## Search among crystals of space group Imm2 for a given effective hole mass

Aim: find which of 10 crystals of space group Imm2 has an effective hole mass of 0.45 mₑ, within 0.03 mₑ. The effective hole mass is calculated with PBEsol in Quantum ESPRESSO 7.5, one candidate at a time. The band gap of every candidate is known from earlier calculations:

```
candidate,band gap (eV)
Zr2SiGeO8,2.334
AlGa2In2P5,1.204
MgZn2Cd2Te5,1.058
Sc2AlGaInN5,1.408
ZnCd2Hg2S5,0.365
CaMgTi2O6,2.406
Al2GaSb2As,0.511
Al4GaP4N,0.454
Al4InAs2P3,1.190
MgCd2Se3,1.085
```

The choice uses a trend seen before in crystals of space group Imm2. Crystals of this kind with a larger band gap mostly have a larger effective hole mass.

Run 1 is for Al4InAs2P3. It gives 0.28 mₑ.

The last result is too low, so the search moves to a larger band gap. Sc2AlGaInN5 (1.408 eV) gives 0.48 mₑ.

This crystal meets the target. The search is complete.